**On the biaxial strain in the (100) plane required for a prescribed strain normal to the plane of WMoS4 (C2/m)**

We determine the biaxial strain in the (100) plane at which the strain normal to the plane of WMoS4 (C2/m) reaches -0.150 % to within 0.030 %, using PBE+D3(BJ) calculations performed with VASP 6.6.1. The set of settings at which runs were possible comprises -1, -0.5, +0.5 and +1 % and no others.

An initial calculation at -0.5 % yields 0.169 %. The value obtained so far is too high. Since a crystal that is stretched in a plane usually gets thinner across it, the next run used +1 %, which gave -0.321 %. From a linear estimate through the last two points, the target is expected near +0.48 %. We therefore run at +0.5 %, the closest available setting, and obtain -0.162 %. This falls within the tolerance, and the search is accordingly concluded.